# Matching a set effective electron mass within crystals of space group R3

The task is to find, among 8 crystals of space group R3, the one with an effective electron mass of 0.242 mₑ within 0.003 mₑ. Calculations with vdW-DF-cx in SIESTA 5.4.2 treat the candidates one by one. Before these calculations, a relaxation with PBE fixed the crystal structures. Earlier calculations give the minimum direct gap of each candidate, as the following table lists.

| candidate | minimum direct gap (eV) |
|---|---|
| CaZnSn2O6 | 2.0 |
| LuGaIn2O6 | 1.9 |
| MgZn5O6 | 1.2 |
| ScGaIn2O6 | 2.2 |
| MgZnSn2O6 | 1.9 |
| YGaIn2O6 | 2.0 |
| AlGaIn2O6 | 1.9 |
| ZnCdSn2O6 | 1.1 |

Among crystals of space group R3, a larger minimum direct gap mostly goes with a larger effective electron mass, according to earlier results. The search uses this to choose candidates.

The first candidate is ScGaIn2O6. Its effective electron mass is 0.271 mₑ. The value is too high, so LuGaIn2O6, with a smaller minimum direct gap of 1.9 eV, comes next and gives 0.229 mₑ. Too low. A candidate with a larger minimum direct gap follows, namely CaZnSn2O6 at 2.0 eV, and yields 0.243 mₑ. With this match, the search concludes after three runs.